Searching among crystals that contain magnesium for a given band gap

Which of 11 crystals that contain magnesium reaches a band gap of 3.667 eV, within 0.100 eV, is settled by calculation. With PBE in the unnamed code, the candidates are treated one at a time. We begin from the formation energy of the candidates, available from earlier calculations and listed below.

```
candidate       structure  formation energy (eV/atom)
LiMg            CsCl type                     -0.0662
GdMgHgPt            F-43m                     -0.6819
Mg2ZnCdO4            Amm2                     -1.8711
Mg3Zn3Al3GaO12         Cm                     -2.2553
Mg3Te2Se             P3m1                     -0.9846
MgMnSe2             Fd-3m                     -0.7955
Mg2HfSnO6              R3                     -2.5880
Mg2TeSe             P-6m2                     -0.9972
Mg4CdO5              R-3m                     -2.3134
Mg2InSn              Cmmm                     -0.1170
MgCuP               P-62m                     -0.4402
```

In earlier results for crystals that contain magnesium, the crystals whose formation energy is higher mostly have a band gap that is smaller. This trend guides the choice.

The first candidate is Mg3Te2Se, whose band gap comes out as 1.842 eV. This is too low, so the next candidate should have a lower formation energy: Mg4CdO5, with a formation energy of -2.3134 eV/atom. It gives 2.344 eV. The value falls short, so we pick Mg2HfSnO6, whose formation energy is lower at -2.5880 eV/atom. It yields 3.683 eV. This crystal is therefore the one we were looking for.